The task is to determine at which biaxial strain in the (10-10) plane the density of GaAs (wurtzite) comes to 5.295 g/cm³ within 0.010 g/cm³. Each run is a PBEsol calculation in GPAW. Only the settings -2, -1, 0, +1 and +2 % are open to calculation, so the search proceeds over this list alone.

At +2 %, the starting point, the result is 5.073 g/cm³.

So far the value is too low. Since stretching a crystal usually lowers its density, the next setting should lie on the side that corrects this, and we therefore try 0 %, which gives 5.218 g/cm³.

If the last two results are joined by a straight line, the target falls at about −1.1 %. We calculate at −1 %, the available setting nearest to it, and get 5.291 g/cm³.

This falls within the tolerance, and with it the search ends after three runs in all.